The aim is to find the biaxial strain in the (100) plane for which AlGaInP3 (Cm) has a density of 3.69 g/cm³, to within 0.01 g/cm³. Calculations with GFN1-xTB, carried out in tblite, serve this purpose. Calculations can be performed only at the following settings: -1.6, -0.8, 0, +0.8 and +1.6 %.

The search begins at 0 %, where the result is 3.65 g/cm³.

It is known that stretching a crystal usually lowers its density. As the value at this stage is too low, the search proceeds to −0.8 %, which gives 3.69 g/cm³. This agrees with the target within the tolerance, so no further calculation is required.